A volume per atom of 20.5 Å³, within 0.4 Å³, is looked for among 11 crystals that contain fluorine. Candidates are calculated singly with r2SCAN in the unnamed code. For each candidate, the mean atomic mass is known beforehand. These values are listed here.

```
candidate  structure  mean atomic mass (u)
ScInF6           R-3                    34
LuScF6          P2/m                    42
CsKF2         P4/mmm                    53
CaHgF3           R3c                    60
CrCdF6           R-3                    35
MgZnF4        I4_1md                    28
FeTeO4F         C2/c                    38
SrCuTeF       P4/nmm                    74
RbK5F6          C2/m                    33
CaZnF4        P4/mmm                    30
La2HSe2F       P-6m2                    76
```

For crystals that contain fluorine, earlier results indicate that the volume per atom is mostly larger when the mean atomic mass is higher. This trend was applied when selecting candidates. For CaHgF3, the first candidate, a volume per atom of 16.5 Å³ is calculated. The result is below the target. La2HSe2F, whose mean atomic mass is higher (76 u), is calculated next, and 20.6 Å³ is obtained. This crystal is therefore the one that was sought, and the search ends after two runs.